Among 10 crystals of space group I4_1/a, the aim is one with a minimum direct gap of 2.1 eV, within 0.2 eV. Candidates are calculated one after another with r2SCAN in GPAW.

Previous calculations provide the mean nearest-neighbour distance for all candidates, as follows:

```
candidate  mean nearest-neighbour distance (Å)
LiAlH4                                   1.703
BaMoO4                                   1.929
HfGeO4                                   1.838
WPbO4                                    1.921
BaMoSe4                                  2.488
BiVO4                                    1.843
Li4PH                                    2.006
NaAlH4                                   1.751
BaMoS4                                   2.364
CaZnF4                                   1.992
```

Among crystals of space group I4_1/a, a larger mean nearest-neighbour distance has mostly gone with a smaller minimum direct gap in earlier results. That guided the choice here. The search begins with BaMoSe4, whose minimum direct gap is 0.9 eV. Below the target. Li4PH has a smaller mean nearest-neighbour distance, 2.006 Å, and gives 2.0 eV. So this crystal is the one that was wanted, and no further candidates need to be checked.